The target is a band gap of 1.076 eV for ZnSiN2 (P3m1), within 0.010 eV. The setting to vary is pressure. Each run uses r2SCAN in Quantum ESPRESSO 7.5. A separate method was used for the structures. They were relaxed with PBE first. The settings at which a calculation may be performed are restricted to 0, 3, 6 and 9 GPa.

The first result is 0.830 eV. It comes from the run at 0 GPa.

The first value was too low. It came from a setting at the end of the range. Every other setting lies on the same side. We try 6 GPa and get 1.000 eV.

A linear estimate puts the target near 8.7 GPa. The nearest setting available is 9 GPa. There the result is 1.080 eV.

The target is 1.076 eV, and this is within the tolerance. We stop here.

The table below lists every run. The runs appear in the order in which they were made.

| pressure (GPa) | band gap (eV) |
|---|---|
| 0 | 0.830 |
| 6 | 1.000 |
| 9 | 1.080 |